**Finding the thickness of a film with (10-10) faces that gives AlSb (wurtzite) a desired electron affinity**

At which thickness of a film with (10-10) faces does the electron affinity of AlSb (wurtzite) come to 3.414 eV, within a tolerance of 0.020 eV? To answer this, a series of PBEsol calculations was run in VASP 6.6.1. Calculations are available only at 3.8, 7.5, 11.3 and 15.1 Å, so the answer can be given only in terms of these settings.

At 11.3 Å, the initial run produces 3.913 eV. The value lies above the target, but one run alone cannot show which way to go, and a second run at 7.5 Å therefore follows. It gives 3.910 eV. Since the step moved towards the target but did not reach it, the next run goes further in the same direction, to 3.8 Å, and returns 3.422 eV. This lies within the tolerance of the target, and the search therefore ends here.

The runs described above are collected in the table below, in the order in which they were carried out.

| thickness (Å) | electron affinity (eV) |
|---|---|
| 11.3 | 3.913 |
| 7.5 | 3.910 |
| 3.8 | 3.422 |